Here the question was which of 12 crystals that contain iodine reaches a band gap of 0.92 eV, to within 0.20 eV. The candidates were done one after another with r2SCAN in VASP 6.6.1.

For each candidate, the mean atomic mass is already known, as listed below.

<table>
<tr><th>candidate</th><th>mean atomic mass (u)</th></tr>
<tr><td>NaI (NiAs type)</td><td>74.95</td></tr>
<tr><td>KI (NiAs type)</td><td>83.00</td></tr>
<tr><td>Ag2IBr (P4/mmm)</td><td>105.64</td></tr>
<tr><td>V2I (P6/mmm)</td><td>76.26</td></tr>
<tr><td>Cs2SnI6 (Fm-3m)</td><td>127.33</td></tr>
<tr><td>CdI2 (P-3m1)</td><td>122.07</td></tr>
<tr><td>RbZnI3 (cubic perovskite)</td><td>106.31</td></tr>
<tr><td>HgI2 (fluorite)</td><td>151.46</td></tr>
<tr><td>NaI (zinc blende)</td><td>74.95</td></tr>
<tr><td>NaMgI3 (cubic perovskite)</td><td>85.60</td></tr>
<tr><td>NaI (I4/mmm)</td><td>74.95</td></tr>
<tr><td>KBaI3 (cubic perovskite)</td><td>111.43</td></tr>
</table>

Among crystals that contain iodine, a higher mean atomic mass has mostly gone with a smaller band gap in earlier results. I used that to guide the choice.

The first candidate is RbZnI3, and its band gap comes out at 0.00 eV. Since the value falls short, the next candidate is NaMgI3, whose mean atomic mass of 85.60 u is lower. The result is 1.79 eV. The value is too high. Going to a higher mean atomic mass leads to Ag2IBr at 105.64 u, which gives 1.03 eV. At 1.03 eV, the result for Ag2IBr is within the tolerance, and the search stops after three runs.